Searching crystals of space group Pna2_1 for a target maximum zone-centre phonon frequency without LO shift

We look for a crystal with a maximum zone-centre phonon frequency without LO shift of 776.9 cm⁻¹, give or take 20.0 cm⁻¹, among 8 crystals of space group Pna2_1. The maximum zone-centre phonon frequency without LO shift is computed for one candidate after another, with MACE-MPA-0 in MACE.

The following table gives the known mean atomic mass of each candidate.

| candidate | mean atomic mass (u) |
|---|---|
| TiZnO3 | 32.25 |
| SiO2 | 20.03 |
| ZnHgSe2 | 105.98 |
| WMoC | 97.27 |
| LiInS2 | 46.47 |
| CrInO3 | 42.96 |
| MgSiAs2 | 50.56 |
| ZnP2 | 42.44 |

Among crystals of space group Pna2_1, a higher mean atomic mass has mostly gone with a lower maximum zone-centre phonon frequency without LO shift in earlier results. We use that to guide the choice.

The first candidate is LiInS2, and its maximum zone-centre phonon frequency without LO shift comes out as 371.2 cm⁻¹. Below the target. SiO2 has a lower mean atomic mass, 20.03 u, and gives 1158.6 cm⁻¹. A linear estimate based on the last two results gives a mean atomic mass of roughly 32.85 u. Among those left, TiZnO3 is closest at 32.25 u. Its result is 769.5 cm⁻¹. So this is the one, and no further candidates need checking.